Among 14 films with (11-20) faces that contain arsenic, which one has an ionisation energy of 4.809 eV, within 0.040 eV? PBE calculations in CP2K are run for one candidate at a time. Before these calculations, all structures had been relaxed with PBEsol.

The band gap of each candidate is known from earlier calculations. The table lists them.

| candidate | crystal structure | film | band gap (eV) |
|---|---|---|---|
| Al2InAs3(11-20) | P3m1 | 8.2 Å | 1.15 |
| Al2SbAs(11-20) | P3m1 | 8.4 Å | 1.33 |
| ZnCdAsI(11-20) | R3m | 4.4 Å | 2.45 |
| Al4InAs3P2(11-20) | R3m | 8.0 Å | 1.21 |
| ZnGeAs2(11-20) | R3m | 4.0 Å | 1.04 |
| Ga5As3P2(11-20) | R3m | 7.9 Å | 1.07 |
| GaInAs2(11-20) | R3m | 6.2 Å | 0.33 |
| SrZnCdAs2(11-20) | P3m1 | 4.3 Å | 1.12 |
| GaAlAs2(11-20) | P3m1 | 4.0 Å | 1.90 |
| In3AsP2(11-20) | P3m1 | 4.2 Å | 1.73 |
| Ga3Sb2As(11-20) | P3m1 | 8.5 Å | 0.69 |
| Al3As2P(11-20) | P3m1 | 9.9 Å | 0.84 |
| Ga5Sb3As2(11-20) | R3m | 8.4 Å | 0.74 |
| In3SbAsP(11-20) | P3m1 | 6.5 Å | 0.42 |

The choice follows a trend seen in earlier results for films with (11-20) faces that contain arsenic. There, a larger band gap mostly means a higher ionisation energy.

Starting with Al2InAs3(11-20) gives an ionisation energy of 5.249 eV.

Too high, so the search moves to a smaller band gap. In3SbAsP(11-20) has 0.42 eV and gives 4.911 eV.

That is too high. So the next candidate has a smaller band gap: GaInAs2(11-20), with 0.33 eV. It gives 4.822 eV.

This is the crystal searched for. The search ends.